Picking from crystals of three elements by formation energy

Among 12 crystals of three elements I want to find one with a formation energy of -0.1733 eV/atom, within 0.0400 eV/atom. The formation energy is computed with PBE+D3(BJ) in GPAW for one candidate after another.

The table below lists the volume per atom of every candidate, taken from earlier calculations.

| candidate | volume per atom (Å³) |
|---|---|
| Ga4Te3Se3 (Cm) | 24.413 |
| Sb4Te5Se (C2/m) | 30.398 |
| Sn3Se2S4 (C2/m) | 23.593 |
| CdPbTe2 (R3m) | 37.071 |
| TiVS4 (P-3m1) | 16.998 |
| TaMo3S8 (P-6m2) | 17.628 |
| Hg2PI (P3m1) | 31.985 |
| GaInTe2 (P-6m2) | 32.121 |
| NbReS4 (P-6m2) | 17.683 |
| Hf4Se7S (Cm) | 23.880 |
| ZrWSe4 (P-6m2) | 21.891 |
| HfPtSe4 (P-3m1) | 22.412 |

I rely on a pattern seen earlier for crystals of three elements: those with a larger volume per atom mostly show a higher formation energy. I start with Hg2PI, whose formation energy comes out at -0.1155 eV/atom. Too high, then. I move to Ga4Te3Se3, whose volume per atom is smaller at 24.413 Å³, and get -0.2655 eV/atom. Drawing a straight line through the two latest points, I expect the target at a volume per atom of about 29.067 Å³. I take Sb4Te5Se, at 30.398 Å³, the nearest one left, and obtain -0.1506 eV/atom. The result lies within the tolerance of the target, which makes this the crystal I wanted.